The question: which of 10 crystals with the fluorite structure has a band gap of 6.66 eV, within 0.30 eV? The band gap is calculated with PBE+D3(BJ) in the unnamed code, one candidate at a time.

Previous calculations already give one property for each candidate. That property is the volume per atom. The table shows it.

```
candidate	volume per atom (Å³)
CaF2	13.64
CoSi2	12.44
BaF2	19.93
NiSi2	12.99
CdF2	13.45
ZrO2	10.97
MgH2	8.56
SrCl2	28.08
HfO2	10.88
PbF2	17.66
```

We know something from earlier results. In crystals with the fluorite structure, the band gap is mostly larger when the volume per atom is larger. The search uses this.

Starting with CdF2, we obtain 2.99 eV. The result is too low. BaF2 has a larger volume per atom, namely 19.93 Å³. It comes out at 6.84 eV. That crystal meets the target of 6.66 eV. The search ends after two runs.